### Finding a prescribed minimum direct gap within crystals that contain nitrogen

We look among 13 crystals that contain nitrogen for one with a minimum direct gap of 5.7 eV, within 0.1 eV. The candidates are calculated one after the other with PBE0@PBE, using GPAW. The calculations use structures that had previously been relaxed with r2SCAN. The mean atomic mass of each candidate is known already. The values are these:

| candidate | mean atomic mass (u) |
|---|---|
| Si2SnN4 (Imma) | 32.99 |
| NaNbN2 (R-3m) | 35.98 |
| Si3Ge3N8 (Pm) | 29.59 |
| ZrSi3GeSnN8 (R3m) | 34.21 |
| YGa5N6 (P-3m1) | 43.46 |
| HfSi3Ge2N8 (C2) | 37.15 |
| Mg4Si3GeN8 (P1) | 22.89 |
| YIn2N3 (C2/c) | 60.09 |
| SrCa3Zn2N4 (Amm2) | 39.46 |
| Si5PbN8 (R-3m) | 32.83 |
| GaAlN2 (Cm) | 31.18 |
| Cd4Si3GeN8 (P1) | 44.91 |
| TaNO (C2/m) | 70.32 |

Within crystals that contain nitrogen, earlier calculations suggest that a higher mean atomic mass usually comes with a smaller minimum direct gap. That tendency guides which candidate is tried next. We start with NaNbN2. Its minimum direct gap is 3.2 eV. The result is below the target. We therefore move to a lower mean atomic mass and take Mg4Si3GeN8 (22.89 u), which gives 6.2 eV. The last two results, taken on a straight line, point to a mean atomic mass of about 25.07 u. We therefore take Si3Ge3N8, whose mean atomic mass of 29.59 u is nearest, and obtain 5.7 eV. Since this agrees with 5.7 eV, the crystal sought has been found, after three runs.